Calculations with rev-vdW-DF2 in CP2K 2026.2 are used to identify which of 14 crystals that contain platinum reaches an effective electron mass of 1.097 mₑ, within 0.040 mₑ. The candidates are treated one at a time.

Previous calculations have established the band gap of all the candidates, which are summarised in the table below.

```
candidate              band gap (eV)
HfPtSe2S2 (P2/m)                 0.5
Cs2Pd2PtSe4 (Fmmm)               1.0
ScPtSb (half-Heusler)            0.6
Zr2PtSnS8 (C2/m)                 0.4
ZrPt2SnS8 (P2)                   1.1
ZrPtS4 (P2/m)                    0.6
Ag2PtF6 (P-3m1)                  1.8
PtSn3Se8 (C2/m)                  0.3
PtSnS4 (C2/m)                    0.6
PtSnS4 (P3m1)                    0.6
Cs2PtF6 (P-3m1)                  2.6
PtSnS4 (P-3m1)                   0.5
Cs2PdPt2Se4 (Fmmm)               0.7
ZrPtSe2S2 (P2/m)                 0.4
```

For crystals that contain platinum, earlier work suggests a general tendency: where the band gap is larger, the effective electron mass is mostly larger as well. The search makes use of this.

Calculated first, ZrPtS4 has an effective electron mass of 0.416 mₑ. With the value below the target, Cs2Pd2PtSe4 is chosen for its larger band gap of 1.0 eV. Its result is 1.083 mₑ. This crystal fulfils the requirement, and no further candidates need to be examined.